### Selection of crystals that contain carbon by elastic constant C11

The question was which of 15 crystals that contain carbon had an elastic constant C11 of 356.3 GPa, within 7.0 GPa. The elastic constant C11 was calculated for one candidate at a time with PET-MAD-S 1.6 in UPET. Earlier calculations had given the volume per atom for each candidate, listed in the table below.

| candidate | structure | volume per atom (Å³) |
|---|---|---|
| Hf3TaC4 | Pm-3m | 12.074 |
| Si7SnC8 | P3m1 | 11.061 |
| Hf4TiC2N3 | R3m | 11.593 |
| HfTi2C3 | I4/mmm | 11.040 |
| Ta6CN2 | P312 | 13.453 |
| ZrNbRuC | P-6m2 | 14.688 |
| Hf2GaC | R-3m | 16.207 |
| Hf2TaC3 | I4/mmm | 11.948 |
| Hf2TiC3 | P-3m1 | 11.754 |
| Zr2HfCN2 | P3m1 | 12.299 |
| ZrVCN | P4/mmm | 11.000 |
| ZrSi4C5 | P3m1 | 11.496 |
| LaAl3C3 | P6_3/mmc | 13.438 |
| SrHfB2C2 | P-3m1 | 10.403 |
| Ta3WC2 | P3m1 | 13.438 |

The search was guided by a trend seen earlier for crystals that contain carbon: where the volume per atom was larger, the elastic constant C11 was mostly lower.

The first candidate was Hf2TiC3, whose elastic constant C11 came out as 458.7 GPa.

A candidate with a larger volume per atom was needed because the result was too high. ZrNbRuC, with 14.688 Å³, gave 351.7 GPa.

This was the crystal sought, and the search ended after two runs.